At which pressure does GaInAs2 (P-4m2) attain a minimum optical phonon frequency of 48.71 cm⁻¹, within 2.00 cm⁻¹? LDA calculations in CP2K 2026.2 address this. The accessible settings are limited to 0, 1.5, 3, 4.5 and 6 GPa.

A first calculation at 0 GPa returns 55.87 cm⁻¹. Starting from the outermost setting produced a result that was too high. This leaves one side of the range, and 3 GPa is tried next, giving 44.53 cm⁻¹. The linear estimate from the last two runs is about 1.9 GPa. At 1.5 GPa, nearest to it, the result is 52.24 cm⁻¹. Between the adjacent settings 1.5 GPa and 3 GPa, the results enclose the target of 48.71 cm⁻¹. Neither lies within the tolerance, however. The best available setting is 1.5 GPa, giving 52.24 cm⁻¹. A linear estimate puts the target at roughly 2.2 GPa.